Which of 14 films that contain zinc has an ionisation energy of 8.019 eV, within 0.100 eV? We answer this by calculating one candidate at a time with r2SCAN in VASP.

The table below lists the mean nearest-neighbour distance of each candidate, known from earlier calculations.

```
candidate,crystal structure,film,mean nearest-neighbour distance (Å)
ZnGeN2(11-20),R3m,4.8 Å,1.8237
Zn5TeSeS3(010),Imm2,3.9 Å,2.3056
ZnGa2S4(101),I-42m,4.7 Å,2.1829
ZnSe(10-10),wurtzite,6.9 Å,2.3755
MgZnTe2(11-20),R3m,6.6 Å,2.6432
MgZn3Cd2S6(10-10),P31m,17.6 Å,2.3570
Ta2ZnO6(001),P4_2/mnm,4.6 Å,1.8598
ZnHgS2(11-20),R3m,5.9 Å,2.3275
Zn2TeSe(11-20),R3m,4.1 Å,2.4297
V2Zn2O7(110),C2/m,5.0 Å,1.7677
ZnTe(110),zinc blende,17.1 Å,2.6216
ZnAlSbTe(11-20),R3m,4.3 Å,2.5985
ZnWO4(001),P2/c,12.3 Å,1.8555
ZnPbSeS(10-10),P6_3mc,10.2 Å,2.4897
```

The choice is guided by earlier results for films that contain zinc. In those, crystals with a larger mean nearest-neighbour distance mostly show a lower ionisation energy. The first calculation, for MgZn3Cd2S6(10-10), gives 6.370 eV. We are below the target and go to a smaller mean nearest-neighbour distance: the calculation for ZnWO4(001), with a mean nearest-neighbour distance of 1.8555 Å, yields 8.038 eV. This value matches the target of 8.019 eV, so the crystal is the one sought, and we stop here.